At which pressure does Ge2TeS (Cm) attain a volume per atom of 22.32 Å³, to within 0.20 Å³? This was determined from PET-MAD-S 1.6 calculations performed with UPET 0.3.1. Calculations are available only at the following settings: 0, 2, 4, 6 and 8 GPa.

We began at 0 GPa, which yields 24.88 Å³. It is known that pressure lowers the volume per atom. As the value so far was too high, the search moved to 2 GPa, where the result was 23.34 Å³. Drawing a straight line through the two most recent runs gives an estimate of about 3.3 GPa. The nearest setting available is 4 GPa, which yields 22.34 Å³. The tolerance is thus satisfied, and the search terminates after three runs.

The calculations described above are listed in the following table in the order in which they were performed.

<table>
<tr><th>pressure (GPa)</th><th>volume per atom (Å³)</th></tr>
<tr><td>0</td><td>24.88</td></tr>
<tr><td>2</td><td>23.34</td></tr>
<tr><td>4</td><td>22.34</td></tr>
</table>